This page follows a search among 10 crystals of space group P-43m that contain carbon for a Debye temperature of 284.95 K, within 40.00 K. Each candidate gets its own PBEsol calculation in VASP. For each candidate we already know the mean atomic mass, as listed below.

```
candidate	mean atomic mass (u)
Li4Al3GaC4	18.87
SnC7	25.35
WSi3C4	39.52
Sn5C3	78.70
Li4AlGa3C4	26.00
Si3GeC4	25.62
GeC7	19.59
W3SiC4	78.46
SiC7	14.02
Si4GeC3	27.63
```

For crystals of space group P-43m that contain carbon, earlier results link a higher mean atomic mass to a lower Debye temperature in most cases, and we pick candidates accordingly.

1. The first candidate is GeC7, and its Debye temperature comes out as 1421.74 K.
2. The result is too high. Next comes Sn5C3, whose mean atomic mass is higher at 78.70 u, and it yields 284.08 K.

So this crystal is the one we look for, found after two runs.